Picking one of the films with (11-20) faces by its ionisation energy

We go through 13 films with (11-20) faces one at a time, computing the ionisation energy with r2SCAN in GPAW, until one lands within 0.06 eV of 5.87 eV.

The band gaps of the candidates come from earlier calculations and are listed below.

```
candidate         crystal structure             film  band gap (eV)
GaInAs2(11-20)                  R3m           12.5 Å            1.1
SiGe(11-20)                wurtzite  3.9 Å, H-capped            3.3
Zn2BeSeS2(11-20)               P3m1            5.6 Å            2.7
Mg3Se2S(11-20)                 P3m1            4.1 Å            3.4
Li2HCl(11-20)                  R-3m           11.6 Å            4.2
Cd2TeSe(11-20)                 P3m1            6.7 Å            2.1
ZnCdSe2(11-20)                  R3m            6.2 Å            2.1
Pb2SeS(11-20)                  R-3m            8.6 Å            1.5
MgCdS2(11-20)                  P3m1            6.1 Å            3.0
In2AsP(11-20)                  P3m1            8.4 Å            1.6
MgBeHgS3(11-20)                P3m1            7.7 Å            2.4
Zn2BeSe2S(11-20)               P3m1            5.7 Å            2.6
CdSn2As2(11-20)                R-3m            6.1 Å            0.2
```

Within films with (11-20) faces, earlier results show that a larger band gap mostly means a higher ionisation energy. The search relies on this rule for these crystals only.

We start with Mg3Se2S(11-20) and get 6.36 eV. The result lies above the target. Next is Zn2BeSe2S(11-20), whose band gap is smaller (2.6 eV), and it yields 6.17 eV. That is too high, so we move to a crystal with a smaller band gap: Cd2TeSe(11-20), at 2.1 eV. It gives 5.85 eV. That matches 5.87 eV, and the search ends with this crystal after three runs.